**Adjusting strain along [001] under uniaxial stress to reach a set uniaxial stress for Mg3Cu5 (C222)**

This report covers a search for the strain along [001] under uniaxial stress that gives Mg3Cu5 (C222) a uniaxial stress of -1.704 GPa within 0.300 GPa, based on PET-MAD-S 1.6 calculations in UPET. Runs can only be made at the following settings: -2, -1, +1 and +2 %.

Starting at -1 %, the result is -1.181 GPa.

Status: the value is too high. It is known that more stretching needs more tensile stress. Setting -2 % lies on the side this indicates, and its result is -2.543 GPa.

Between -2 % and -1 % there is no further setting to try, and the target of -1.704 GPa sits between their results without either being close enough. The nearest value is -1.181 GPa, from -1 %. Interpolation between the two points puts the target at about -1.4 %.